Among 11 crystals of space group R3, which one has a minimum direct gap of 3.727 eV to within 0.200 eV? I find out by calculating candidates one by one with SCAN, in VASP.

I list the formation energy of each candidate as found in earlier calculations.

<table>
<tr><th>candidate</th><th>formation energy (eV/atom)</th></tr>
<tr><td>LuAl3O6</td><td>-3.46</td></tr>
<tr><td>LiTaNbHO6</td><td>-2.42</td></tr>
<tr><td>Si13Ge</td><td>0.00</td></tr>
<tr><td>YAl3O6</td><td>-3.48</td></tr>
<tr><td>KLiTaNbO6</td><td>-2.79</td></tr>
<tr><td>Si13Sn</td><td>0.04</td></tr>
<tr><td>Al3InO6</td><td>-2.97</td></tr>
<tr><td>NaLiTaNbO6</td><td>-2.81</td></tr>
<tr><td>ScAlBi2O6</td><td>-2.43</td></tr>
<tr><td>Si13C</td><td>0.05</td></tr>
<tr><td>LiTaNbAgO6</td><td>-2.46</td></tr>
</table>

In earlier results for crystals of space group R3, crystals with a higher formation energy mostly had a smaller minimum direct gap. I rely on this when picking the next candidate.

1. LiTaNbAgO6 comes first and gives 2.516 eV.
2. Too low. I therefore pick LuAl3O6, whose formation energy is lower at -3.46 eV/atom, and obtain 5.955 eV.
3. Drawing a straight line through the two latest results, I expect the target at a formation energy of roughly -2.81 eV/atom. Among those left, NaLiTaNbO6, at -2.81 eV/atom, is nearest, and I obtain 3.740 eV.

This is the crystal I was looking for.